Finding the pressure at which Mg (hcp) reaches a set product of resistivity and mean free path

The product of resistivity and mean free path of Mg (hcp) should reach 9.456 ×10⁻¹⁶ Ω m² within 0.006 ×10⁻¹⁶ Ω m². The pressure is varied to find the point. Method: PBE, program: Quantum ESPRESSO. The choice is limited to 0, 0.5, 1 and 1.5 GPa. Runs at other settings are not possible.

Starting point: 0 GPa. Result: 9.343 ×10⁻¹⁶ Ω m². An extreme setting was used for the first run. The value it gave was too low. The search can only move one way from there. 0.5 GPa came next. It gave 9.400 ×10⁻¹⁶ Ω m². A straight line through the last two runs reaches the target at about 0.99 GPa. The nearest available setting is 1 GPa. It gives 9.428 ×10⁻¹⁶ Ω m². The last two points on a straight line give about 1.50 GPa for the target. The run goes to 1.5 GPa, the nearest option, and gives 9.454 ×10⁻¹⁶ Ω m². This lies within the tolerance. The search ends.